Which of 12 films with (010) faces has an ionisation energy of 6.3 eV, within 0.1 eV? The ionisation energy is calculated with HSE06 in VASP, one candidate at a time. These calculations use structures that had already been relaxed with r2SCAN. The band gap of the candidates, from earlier calculations, is as follows.

| candidate | crystal structure | film | band gap (eV) |
|---|---|---|---|
| Ge2TeSe(010) | Cm | 4.0 Å | 1.41 |
| OsP2(010) | Pnnm | 11.8 Å | 1.26 |
| ZnHg2Te3(010) | Imm2 | 13.8 Å | 1.28 |
| Mg5ZnO6(010) | Cmmm | 12.7 Å | 3.93 |
| NbVO5(010) | Cm | 7.4 Å | 3.35 |
| NbAlO4(010) | Pbcn | 11.3 Å | 4.26 |
| AlBN2(010) | Pmc2_1 | 20.1 Å | 3.31 |
| Sc2Ge2Te4Se(010) | Cm | 5.8 Å | 2.11 |
| V2CdO6(010) | C2/m | 7.2 Å | 4.31 |
| MgCd3O4(010) | Amm2 | 12.9 Å | 1.69 |
| MgGeP2(010) | Pna2_1 | 4.1 Å | 2.33 |
| In3SbP2(010) | Imm2 | 12.9 Å | 1.12 |

Among films with (010) faces, a larger band gap mostly goes with a higher ionisation energy, according to earlier results. We use this to choose the next candidate.

For the first candidate, NbVO5(010), the calculation gives 8.0 eV. To bring the value down, we pick a crystal whose band gap is smaller: MgCd3O4(010), at 1.69 eV. The result is 6.3 eV. No further crystals need to be checked, since this one is within the tolerance of the target.